Searching among crystals that contain caesium for a given longitudinal speed of sound

Among 14 crystals that contain caesium, one is sought whose longitudinal speed of sound equals 3.9 km/s to within 0.2 km/s. Candidates are calculated one by one with MACE-MPA-0 in MACE.

Values of the volume per atom from earlier calculations are given below for all candidates.

```
candidate                   volume per atom (Å³)
CsCdCl3 (cubic perovskite)                30.528
CsRbK2Nb4O12 (I4/mmm)                     13.771
CsErS4 (P4/nbm)                           25.718
Cs6I4O (R-3c)                             51.531
CsRb5Br2O2 (I4/mmm)                       35.234
Cs2NbSbO6 (Fm-3m)                         14.532
Cs2TaNbO6 (P4/mmm)                        14.442
Cs2NaLiSiO4 (P1)                          18.162
CsTlI2Br (P4/mmm)                         47.301
CsErSe3S (Aem2)                           28.828
CsScWMoO8 (P3m1)                          21.685
CsYNi4As4 (C2/m)                          21.073
CsCaYTe3 (Cmcm)                           41.561
CsAu3Se2 (P-3m1)                          33.951
```

In earlier results for crystals that contain caesium, the volume per atom and the longitudinal speed of sound mostly move in opposite directions: a larger volume per atom comes with a lower longitudinal speed of sound. The search uses this. For the first candidate, CsRbK2Nb4O12, the calculated longitudinal speed of sound is 7.5 km/s. The value lies above the target. Next comes CsRb5Br2O2, which has a larger volume per atom, namely 35.234 Å³, and gives 3.1 km/s. By a linear estimate from the last two results, the target corresponds to a volume per atom near 31.332 Å³. CsCdCl3, with 30.528 Å³, is the closest remaining candidate and gives 3.4 km/s. A straight line through the last two results puts the target at a volume per atom of about 22.685 Å³. Of the remaining candidates, CsScWMoO8 is nearest, with 21.685 Å³. It gives 3.4 km/s. The result falls short of the target. The next candidate should have a smaller volume per atom, and CsYNi4As4, at 21.073 Å³, is chosen. It yields 3.5 km/s. A value below the target calls for a smaller volume per atom. The choice is Cs2NaLiSiO4, whose volume per atom is 18.162 Å³, and its result is 3.7 km/s. The search is complete. This crystal is the one that was looked for.